### Searching crystals of space group P3m1 for a chosen effective hole mass

We want to find, among 11 crystals of space group P3m1, a crystal whose effective hole mass is 0.399 mₑ, allowing 0.010 mₑ. The effective hole mass is calculated for one candidate after another with LDA in CP2K.

The table below gives the band gap of the candidates, as found in earlier calculations.

| candidate | band gap (eV) |
|---|---|
| Cd5HgS6 | 0.477 |
| Al4Sb3As | 0.376 |
| Mg6Te5Se | 1.777 |
| Al5GaAs6 | 1.343 |
| LaYTe3 | 0.494 |
| SiSeS | 0.530 |
| Zn3Cd3SeS5 | 1.038 |
| AlGaBN3 | 2.780 |
| Al3Ga5As5P3 | 0.855 |
| Al5BPN5 | 1.558 |
| LaYSe3 | 1.337 |

Earlier results for crystals of space group P3m1 show that those with a larger band gap mostly have a larger effective hole mass, and this guides the choice.

Our first choice is Zn3Cd3SeS5. The result is 0.306 mₑ. That is too low, so we turn to a crystal with a larger band gap: Al5BPN5, whose band gap is 1.558 eV. It gives 0.400 mₑ. This is the crystal we were looking for, and the search ends here.